Which of 10 films with (001) faces has an ionisation energy of 4.97 eV, within 0.20 eV? We calculate the ionisation energy for one candidate at a time with PBEsol in VASP.

The band gap of every candidate is already known from earlier calculations. The table below collects these values.

| candidate | crystal structure | film | band gap (eV) |
|---|---|---|---|
| Mg2ZnCdO4(001) | – | 12 Å, Cd at the surface | 0.49 |
| Ta2O5(001) | C2/c | 13.4 Å | 2.68 |
| Na3Ag2Cl5(001) | – | 14 Å, Ag at the surface | 1.63 |
| ZrHfO4(001) | P2_1 | 10.5 Å | 2.34 |
| KSbF6(001) | Fm-3m | 9.0 Å | 5.41 |
| In3Au2I5(001) | – | 12 Å, Au at the surface | 1.07 |
| Si(001) | diamond | 14.9 Å, H-capped | 0.85 |
| MgHf2O5(001) | Cmcm | 15.5 Å | 3.69 |
| LiGaO2(001) | P4_12_12 | 6.4 Å | 2.68 |
| WPbS4(001) | I4_1/a | 7.8 Å | 0.91 |

Earlier work on films with (001) faces suggests a helpful rule for them: where the band gap is larger, the ionisation energy is mostly higher as well. This guides the choice.

First up is Mg2ZnCdO4(001), which gives 4.50 eV. That is too low, so we turn to a crystal with a larger band gap: WPbS4(001), whose band gap is 0.91 eV. It gives 6.04 eV. The last two results, joined by a straight line, suggest a band gap of about 0.62 eV. The closest remaining match is Si(001), with 0.85 eV, giving 4.87 eV. That settles it: this is the crystal the search set out to find.